We screened 12 crystals of three elements for a minimum direct gap of 9.140 eV, within 0.300 eV, by calculating one candidate at a time with G0W0@PBEsol in VASP. Structural relaxation had been performed beforehand with PBE.

The following table contains the mean atomic mass of all candidates, which was known in advance.

```json
[
  {"candidate": "MgCO3", "structure": "R-3c", "mean atomic mass (u)": 16.9},
  {"candidate": "Na2HgO2", "structure": "I4/mmm", "mean atomic mass (u)": 55.7},
  {"candidate": "LiAlO2", "structure": "R-3m", "mean atomic mass (u)": 16.5},
  {"candidate": "YAl3O6", "structure": "R3", "mean atomic mass (u)": 26.6},
  {"candidate": "LiNbO3", "structure": "R-3", "mean atomic mass (u)": 29.6},
  {"candidate": "GaInN2", "structure": "P3m1", "mean atomic mass (u)": 53.1},
  {"candidate": "ZrGeN2", "structure": "R-3m", "mean atomic mass (u)": 48.0},
  {"candidate": "NbAlO4", "structure": "Cmmm", "mean atomic mass (u)": 30.6},
  {"candidate": "Ga3AlAs4", "structure": "Pm", "mean atomic mass (u)": 67.0},
  {"candidate": "Ca2NF", "structure": "P-3m1", "mean atomic mass (u)": 28.3},
  {"candidate": "Si3CO8", "structure": "Cmmm", "mean atomic mass (u)": 18.7},
  {"candidate": "GaAlAs2", "structure": "R3m", "mean atomic mass (u)": 61.6}
]
```

For crystals of three elements, earlier results indicated that the minimum direct gap was mostly smaller when the mean atomic mass was higher. The choice of candidates followed this trend. The calculation for Na2HgO2, the first candidate, yielded 3.628 eV. The result fell short of the target, so a candidate with a lower mean atomic mass was calculated next. For Si3CO8, with 18.7 u, the result was 3.966 eV. This result was too low, so a crystal with a lower mean atomic mass was taken next: LiAlO2, with 16.5 u, gave 9.028 eV. This crystal was accordingly the one sought, and no further candidates were examined after three runs.